The aim is a crystal among 11 crystals that contain tungsten whose density is 18.48 g/cm³, within 0.40 g/cm³. The density is obtained with PBE in VASP 6.6.1 for one candidate after another. For each candidate, the mean atomic mass is known in advance:

```
candidate	structure	mean atomic mass (u)
WC4	P-43m	46.38
TaW5	P4/mmm	183.36
SmHfW	P-6m2	170.90
Sc3W	P6_3/mmc	79.68
AgW	P6/mmm	145.86
WBrF4	F-43m	56.62
TiWN2	P-6m2	64.93
Y3W	Pm-3n	112.64
NaWF3	cubic perovskite	52.76
PtW5Te	P4/nmm	177.41
DyW2	P-4m2	176.73
```

Earlier results for crystals that contain tungsten show that those with a higher mean atomic mass mostly have a higher density. This trend guided the choice of candidates.

1. For WBrF4, the first candidate, the density comes out as 8.56 g/cm³.
2. The result falls short of the target. TaW5, whose mean atomic mass is higher at 183.36 u, follows and gives 18.51 g/cm³.

The search ends with this crystal, which meets the target of 18.48 g/cm³ after two runs.